# Finding the pressure that gives NaTaN2 (R-3m) a chosen lattice parameter a

We want to find the pressure at which NaTaN2 (R-3m) has a lattice parameter a of 3.080 Å, within 0.002 Å. To find it, we use calculations with r2SCAN, carried out in GPAW. Calculations are available only at the following settings: 0, 2.5, 5, 7.5 and 10 GPa.

Our starting point is 0 GPa, which gives 3.122 Å. The value so far is too high. Since pressure usually shortens the lattice parameters, the next setting should lie on the side this indicates, so we try 5 GPa. It gives 3.099 Å. From a straight line through the two most recent results, the target lies at about 9.1 GPa. So the next run is at 10 GPa, the nearest available setting. It gives 3.079 Å. With this, the target of 3.080 Å is met within the tolerance, and the search is complete.